Among 10 crystals of three elements, we seek one whose volume per atom equals 9.7 Å³ within 0.4 Å³. The volume per atom is computed with PBE in VASP, for a single candidate per run. The following table gives the known mean atomic mass of the candidates.

| candidate | structure | mean atomic mass (u) |
|---|---|---|
| MnCrO3 | R3 | 31.0 |
| NdFe4C | Pnma | 63.3 |
| V4Cu9Ru3 | P-6m2 | 67.4 |
| Er2Al3Co | P6_3/mmc | 79.1 |
| Hf5MnBi2 | I4/mcm | 170.7 |
| Fe2CoNi | P3m1 | 57.3 |
| In2Pt8P | P4/mmm | 165.6 |
| Yb3SnO | Pm-3m | 130.8 |
| V2AsP7 | Cc | 39.4 |
| Co2PdSi6 | Immm | 43.6 |

Previous results for crystals of three elements suggest a rule we can use here: a higher mean atomic mass mostly comes with a larger volume per atom. We pick candidates accordingly.

1. The first candidate is Yb3SnO. Its volume per atom comes out as 21.5 Å³.
2. Too high. The next candidate should have a lower mean atomic mass, so we take MnCrO3, whose mean atomic mass is 31.0 u. Result: 9.9 Å³.

This crystal is therefore the one we were looking for, and the search ends after two runs.